Among 13 crystals of three elements, one is wanted with a density of 4.684 g/cm³, give or take 0.200 g/cm³. The density comes from MACE-MPA-0 calculations in MACE, run for one candidate at a time. To guide the choice, the mean atomic mass is known for all candidates:

| candidate | mean atomic mass (u) |
|---|---|
| BaNi2P2 (I4/mmm) | 63.3 |
| LaCo2B2 (I4/mmm) | 55.7 |
| Mg2ZnO3 (Pmmm) | 27.0 |
| Ba2SnO4 (I4/mmm) | 65.3 |
| LaAlO3 (Imma) | 42.8 |
| La2Zn3Pt3 (Amm2) | 132.4 |
| Ti4NiIr5 (P4/mmm) | 121.1 |
| FeNiSi4 (R-3m) | 37.8 |
| Fe4CoNi3 (R3m) | 57.3 |
| Sc3SN2 (Immm) | 32.5 |
| HfSiC2 (P6_3mc) | 57.6 |
| Al4CuAu (Cccm) | 61.4 |
| Ge3Te2S (I4/mmm) | 84.2 |

As a guide, earlier results show that crystals of three elements with a higher mean atomic mass mostly have a higher density.

1. The first crystal calculated is BaNi2P2. Its density is 5.635 g/cm³.
2. That is above the target. Next comes Fe4CoNi3, with a lower mean atomic mass of 57.3 u, and it gives 8.207 g/cm³.
3. Against the rule of thumb, Fe4CoNi3 ends up further from the target. Clearly the mean atomic mass is not the only thing that matters here, so the search continues. To bring the value down, a crystal with a lower mean atomic mass is needed. Mg2ZnO3, with a mean atomic mass of 27.0 u, gives 4.559 g/cm³.

That matches 4.684 g/cm³ within the tolerance, so this crystal is the one sought, found after three runs.